r2SCAN calculations in the unnamed code are used to find at which pressure the product of resistivity and mean free path of HfC (rock salt) equals 27.653 ×10⁻¹⁶ Ω m², within 0.030 ×10⁻¹⁶ Ω m². Calculations can be carried out only at the following settings: 0, 4, 8 and 16 GPa.

The first run, at 0 GPa, gives 27.970 ×10⁻¹⁶ Ω m². With the first run at the end of the available range and its result too high, all remaining candidates lie on one side. 4 GPa is tried next and gives 27.737 ×10⁻¹⁶ Ω m². Since the last step was too small, the next run goes further, to 16 GPa, and gives 27.347 ×10⁻¹⁶ Ω m². The last two runs, joined by a straight line, put the target near 6.6 GPa. 8 GPa is the closest available setting and gives 27.639 ×10⁻¹⁶ Ω m². That result lies within the tolerance, so the search stops here after four runs.